## Data on HfTaAlC (P-3m1): strain along [0001] under uniaxial stress and the resulting mean nearest-neighbour distance

This section records a search for the strain along [0001] under uniaxial stress that brings the mean nearest-neighbour distance of HfTaAlC (P-3m1) to 2.372 Å, with a tolerance of 0.001 Å. All runs use PET-MAD-S 1.6 in UPET 0.3.1. Calculations are available only at the following settings: -2.4, -1.2, 0, +1.2 and +2.4 %.

At +1.2 %, the first run yields 2.377 Å. As the result to date is too high, and because stretching a crystal usually moves its atoms apart, the search moves to −1.2 %. This gives 2.367 Å. The last two runs, joined by a straight line, point to about 0.0 %. The nearest setting that can be used is 0 %, giving 2.372 Å. This value is acceptable, being within the tolerance, and the search concludes with three runs in all.